# A search among crystals that contain lead for a given maximum zone-centre phonon frequency without LO shift

Among 13 crystals that contain lead, one with a maximum zone-centre phonon frequency without LO shift of 184 cm⁻¹, within 20 cm⁻¹, is sought. Calculations with PBEsol in VASP are run one candidate at a time.

The table below shows the bulk modulus for each candidate. The values come from earlier calculations.

```
candidate                  bulk modulus (GPa)
Pb3Te2S (P-3m1)                            49
TaAlPb2O6 (P4/mmm)                        191
LaPb3 (Cu3Au type)                         55
La2ZrPbO6 (R-3)                            95
CaPb2P2 (P-3m1)                            34
LiPb (CsCl type)                           37
Pd3Pb (Cu3Au type)                        160
CdPbS2 (R-3m)                              72
CdPb3S4 (R-3m)                             66
BaPbO3 (Imma)                             113
ZnPbS2 (R-3m)                              76
Sc3PbC (Pm-3m)                            105
SnPbO3 (cubic perovskite)                 163
```

We choose candidates using a trend in earlier results for crystals that contain lead. In these, the maximum zone-centre phonon frequency without LO shift is mostly higher when the bulk modulus is higher.

First, TaAlPb2O6 is calculated. The result is 736 cm⁻¹. Since the value is too high, we move to a lower bulk modulus. The candidate is CdPb3S4 (66 GPa), which gives 242 cm⁻¹. A straight line through the last two points suggests a bulk modulus of about 51 GPa. The candidate left that comes nearest is Pb3Te2S, with 49 GPa. It gives 177 cm⁻¹. The value fits the target within the tolerance. The search ends after three runs.